Among 10 crystals of space group Pmn2_1, a crystal with a band gap of 4.04 eV, within 0.08 eV, was sought. The band gap was calculated for one candidate at a time with r2SCAN+D3(BJ) in the unnamed code.

Values of the mean nearest-neighbour distance from earlier calculations are collected below for all candidates.

```
candidate,mean nearest-neighbour distance (Å)
Mo2TeS3,2.4513
W2TeS3,2.4543
CdSO4,1.6043
Zr2SiGe,2.6321
ZnCu2SiS4,2.1894
ZnAg2SiS4,2.2434
ScInN2,2.1059
WSe2,2.5398
SiCN2,1.5339
BiSbS2I2,2.7492
```

Among crystals of space group Pmn2_1, a larger mean nearest-neighbour distance has mostly gone with a smaller band gap in earlier results, and the selection was made accordingly. Starting with ZnAg2SiS4, the band gap comes out as 1.91 eV. The value lies below the target. CdSO4, whose mean nearest-neighbour distance is smaller at 1.6043 Å, was calculated next and gives 4.07 eV. This crystal is the one sought, and the search ends after two runs.